Which share of Pd replaced by Ru gives the wanted Young's modulus for Pd (fcc)

This search looks for the share of Pd replaced by Ru that gives Pd (fcc) a Young's modulus of 446.86 GPa. The tolerance is 20.00 GPa. Each run uses PBEsol in VASP. Settings are fixed in advance. They are 0, 25, 50, 75 and 100 %, and runs are possible at these only.

The first run is at 25 %. It gives 260.88 GPa. The value is below the target. One run does not show which way to go. So a second run is made at 75 %, giving 450.30 GPa.

That is close enough to 446.86 GPa. No further runs are needed. Interpolation between the runs puts exactly 446.86 GPa at about 74.1 %.